Finding the pressure that gave CoNiIrSi6 (I4mm) a set lattice parameter a

Calculations with PBE in SIESTA 5.4.2 were used to find the pressure that brought the lattice parameter a of CoNiIrSi6 (I4mm) to 3.7751 Å, within 0.0050 Å. We could run the calculations at 0, 3, 6 and 12 GPa, and at no other settings.

First run at 0 GPa: 3.8785 Å. The value so far was too high. Since pressure usually shortens the lattice parameters, the next run used 6 GPa, on the side this pointed to, and gave 3.8252 Å. From a straight line through the last two points, the target lay at about 11.6 GPa. At 12 GPa, the nearest available setting, the result was 3.7781 Å. The result lay within the tolerance, so the search stopped there.

The runs were as follows, in the order they were done.

| pressure (GPa) | a (Å) |
|---|---|
| 0 | 3.8785 |
| 6 | 3.8252 |
| 12 | 3.7781 |